For ZnSiN2 (P3m1), we look for the pressure at which the minimum direct gap comes to 0.95 eV, within 0.01 eV. Each run is a calculation with AM05 in SIESTA 5.4.2. Calculations are available only at the following settings: 0, 1.5, 3, 4.5 and 6 GPa.

Our starting point is 0 GPa, which gives 0.83 eV. Since the first run already sat at one end of the range of settings and its value was too low, the remaining candidates all lie on one side of it. Of these, 3 GPa comes next, and it gives 0.91 eV. Taking the last two runs and joining them with a straight line, we expect the target at roughly 4.5 GPa. The closest available setting, 4.5 GPa, gives 0.95 eV. This is within the tolerance of the target, so the search ends here.